Determination of the biaxial strain in the (11-20) plane at which GaAlP2 (R3m) reaches a target density

The question is at which biaxial strain in the (11-20) plane the density of GaAlP2 (R3m) equals 3.34 g/cm³, to within 0.01 g/cm³. It is answered by LDA calculations carried out in VASP 6.6.1. Runs are available only at the following settings: -2.25, -1.5, -0.75 and 0 %.

Starting at 0 %, the result is 3.31 g/cm³. Because stretching a crystal usually lowers its density, and the value obtained so far is too low, the search moves to -1.5 %. This run gives 3.38 g/cm³. Assuming a linear dependence between the last two runs gives -0.64 %. The closest setting available, -0.75 %, yields 3.34 g/cm³. The search is terminated: the tolerance is satisfied after three runs.